Goal: a formation energy of -1.19 eV/atom for ZnSn3O4 (Pmm2), within 0.01 eV/atom, by choosing the share of Sn replaced by Ge. Method: rVV10, run in the unnamed plane-wave code. Only the settings 0, 33.3, 66.7 and 100 % are open to us.

The first run, at 66.7 %, gives -1.23 eV/atom. Too low so far. We cannot yet tell which way to move. The second run, at 33.3 %, yields -1.29 eV/atom. Draw a straight line through the last two results. It meets the target near 89 %. We run the nearest setting, 100 %, and get -1.19 eV/atom. This meets the target within the tolerance. The search took three runs.